# Search over strain along [0001] under uniaxial stress for a wanted volume per atom of ZnS (P6_3mc)

For ZnS (P6_3mc), the strain along [0001] under uniaxial stress was sought at which the volume per atom equals 19.542 Å³, within 0.020 Å³. The answer was obtained from PET-OMAD-S calculations in UPET. The settings at which runs are possible are limited to 0, +1.5, +3 and +4.5 %.

At 0 %, the first run gave 19.224 Å³.

It is known that stretching a crystal usually gives it more volume. With the current value too low, the search was therefore moved to +1.5 %, where 19.376 Å³ was found.

From a straight line through the last two runs, the target is expected at about +3.1 %. The closest available setting is +3 %, and it gave 19.532 Å³.

The target of 19.542 Å³ is met within the tolerance, so no further runs were needed.